The task is to find, among 12 crystals of three elements, one with a minimum direct gap of 3.7 eV within 0.1 eV. The minimum direct gap is calculated with mBJ in VASP 6.6.1, candidate by candidate. Before these calculations, all structures had been relaxed with r2SCAN.

Each candidate's mean atomic mass is known beforehand:

| candidate | mean atomic mass (u) |
|---|---|
| TaCuN2 (R-3m) | 68.13 |
| Sc2Zr2O7 (Fd-3m) | 34.94 |
| Zr2Al2O7 (C2/m) | 31.67 |
| K2NiF6 (Fm-3m) | 27.88 |
| SrCa2S3 (P-3m1) | 43.99 |
| BaCu2Se2 (I4/mmm) | 84.47 |
| LiNbO3 (R-3c) | 29.57 |
| In2BN3 (P6_3mc) | 47.08 |
| TiSn3S8 (R-3m) | 55.04 |
| LaAlO3 (Imma) | 42.78 |
| GaAlAs2 (P-4m2) | 61.64 |
| CsCdCl3 (cubic perovskite) | 70.33 |

In earlier results for crystals of three elements, the minimum direct gap is mostly smaller where the mean atomic mass is higher. This is used to pick candidates. The first calculation, for Zr2Al2O7, gives 4.8 eV. Since the value is too high, we pick In2BN3, whose mean atomic mass is higher at 47.08 u. The result is 1.3 eV. The last two results, joined by a straight line, point to a mean atomic mass near 36.51 u. Among those left, Sc2Zr2O7 at 34.94 u is closest, and it gives 3.2 eV. With all three runs done, the search has not reached its target of 3.7 eV. The mean atomic mass sought should fall between 31.67 u and 34.94 u, as the results and the search rule indicate, but the untried candidates all lie outside that range. The closest value, 3.2 eV, belongs to Sc2Zr2O7.